# Which of the crystals that contain strontium meets the shear modulus requirement

The task is to find which of 12 crystals that contain strontium has a shear modulus of 48 GPa, within 3 GPa. We calculate the shear modulus one candidate at a time with MACE-MPA-0 in MACE 0.3.16.

The following table gives the formation energy of the candidates, taken from earlier calculations.

```
candidate,structure,formation energy (eV/atom)
BaSrCuO3,C2/m,-2.129
BaSr2Ge3O9,P4/mmm,-2.299
Cs5Sr2As3,I4/mmm,-0.530
BaSrAu4O8,I-4,-1.200
BaSrZrTiO6,F-43m,-3.307
BaSrAl7Ga,Cm,-0.273
Ba2Na3SrP3,Amm2,-0.794
Sr3Ta2NbO9,P-3m1,-2.990
BaSrLaRuO6,R3,-2.511
BaSrAl8,C2/m,-0.235
Ba2SrBiP,P4/mmm,-0.909
Sr4ScNbS8,C2/m,-1.701
```

The choice draws on earlier results for crystals that contain strontium: where the formation energy is higher, the shear modulus is mostly lower.

1. The first candidate is Ba2Na3SrP3, with a shear modulus of 23 GPa.
2. The value undershoots, so we select Sr4ScNbS8, whose formation energy of -1.701 eV/atom is lower. This gives 24 GPa.
3. Below target. Next comes BaSr2Ge3O9, with a lower formation energy (-2.299 eV/atom), and the result is 112 GPa.
4. From the last two results, a linear estimate gives a formation energy of about -1.864 eV/atom. The closest candidate left is BaSrCuO3 (-2.129 eV/atom), which gives 46 GPa.

That result matches the target within the tolerance, and this crystal is the one the search looks for.